### Which of the crystals that contain oxygen has the wanted electronic permittivity

The task is to find, among 13 crystals that contain oxygen, a crystal with an electronic permittivity of 2.84, give or take 0.10. We compute the candidates one by one with PBEsol in VASP.

Earlier calculations provide the following values of band gap for the candidates.

<table>
<tr><th>candidate</th><th>band gap (eV)</th></tr>
<tr><td>Ca3WO6 (R-3)</td><td>3.4</td></tr>
<tr><td>CeO2 (rutile)</td><td>2.1</td></tr>
<tr><td>KPH2SO3 (Cm)</td><td>4.6</td></tr>
<tr><td>Ti2SiO6 (C2)</td><td>3.6</td></tr>
<tr><td>KCaCO3F (P-6m2)</td><td>4.4</td></tr>
<tr><td>AgBO2 (I-42d)</td><td>1.2</td></tr>
<tr><td>Y2Hf2O7 (Fd-3m)</td><td>3.2</td></tr>
<tr><td>PbZrO3 (cubic perovskite)</td><td>2.3</td></tr>
<tr><td>La2MoO6 (P-31m)</td><td>1.7</td></tr>
<tr><td>Cs2BrClO6 (Cm)</td><td>4.0</td></tr>
<tr><td>Ta2O5 (Pbam)</td><td>2.9</td></tr>
<tr><td>Mg2HfTiO6 (I4mm)</td><td>2.8</td></tr>
<tr><td>ZrTi2O6 (C2)</td><td>3.7</td></tr>
</table>

We use a trend from earlier results for crystals that contain oxygen: where the band gap is larger, the electronic permittivity is mostly lower. We start with KCaCO3F, which gives 2.46. This is too low, so we pick a crystal with a smaller band gap: Cs2BrClO6, at 4.0 eV. It gives 2.77. That is the crystal we were after. The search ends.